The goal is to find the biaxial strain in the (0001) plane at which the volume per atom for Ti (hcp) comes to 17.304 Å³, within 0.010 Å³. I ran SevenNet-l3i5 calculations in SevenNet at several settings. Only -2.4, -1.6, -0.8 and 0 % are available as settings for the runs, so intermediate values can't be checked directly.

The first run, at -1.6 %, gives 17.235 Å³. The current value is too low, and stretching a crystal usually gives it more volume. That makes 0 % the sensible next step. It gave 17.366 Å³. Going by a straight line through the previous two points, the target should be near -0.76 %. At -0.8 %, the nearest setting on offer, the result is 17.299 Å³. This one is inside the tolerance, which ends the search.